Among 11 crystals of three elements, one is sought whose effective electron mass equals 0.486 mₑ to within 0.050 mₑ. Candidates are calculated one by one with PBE in CP2K 2026.2. The geometries come from an earlier relaxation with r2SCAN. The table lists the band gap of each candidate, taken from earlier calculations.

| candidate | structure | band gap (eV) |
|---|---|---|
| SrSn6N8 | Imm2 | 1.6 |
| Al3Sb2As | Cm | 0.8 |
| NbVO5 | Cm | 1.7 |
| HfSi2O6 | C222 | 5.2 |
| ZrGeO4 | P-4m2 | 1.1 |
| Ge2SnO6 | C222 | 2.7 |
| Y3Ga4N7 | C2/m | 1.6 |
| Si2CO6 | C222 | 6.7 |
| Al2GaSb3 | Imm2 | 0.8 |
| Cs2TiCl6 | Fm-3m | 2.3 |
| HfSiO4 | Pmma | 4.3 |

Previous results for crystals of three elements relate the two properties. Those with a larger band gap mostly have a larger effective electron mass, and this directs the choice.

Starting with Al3Sb2As, the result is 0.106 mₑ.

Since the value is too low, the search moves to a larger band gap. NbVO5, with 1.7 eV, gives 1.403 mₑ.

The last two results, taken on a straight line, point to a band gap near 1.1 eV. The next candidate is therefore ZrGeO4, at 1.1 eV, which gives 0.261 mₑ.

A value below the target calls for a larger band gap. The choice is SrSn6N8, whose band gap is 1.6 eV, and its result is 0.472 mₑ.

The target was 0.486 mₑ. This crystal meets it within the tolerance, so the search stops here.